**Search for a target band gap among crystals of space group P1**

Which of 8 crystals of space group P1 has a band gap of 0.41 eV, within 0.10 eV? To answer this, the band gap is calculated for one candidate at a time with PBEsol in VASP.

For each candidate, the volume per atom is known from earlier calculations and is given here.

| candidate | volume per atom (Å³) |
|---|---|
| ZnHg2PbTe4 | 32.1 |
| Ba2Se3S | 31.1 |
| Si2AsP3O14 | 9.8 |
| ScInSiGeO7 | 12.2 |
| HfV3Se8 | 20.0 |
| AlAgTeS | 24.9 |
| Cd2GeSnAsP3 | 24.3 |
| AlInPO5 | 11.5 |

Earlier results for crystals of space group P1 show that those with a larger volume per atom mostly have a smaller band gap, and this guides the choice. The first candidate is Si2AsP3O14, with a calculated band gap of 3.75 eV. Because the last result is too high, ZnHg2PbTe4 is chosen next for its larger volume per atom, 32.1 Å³. It yields 0.48 eV. That crystal meets the target of 0.41 eV, and the search stops here.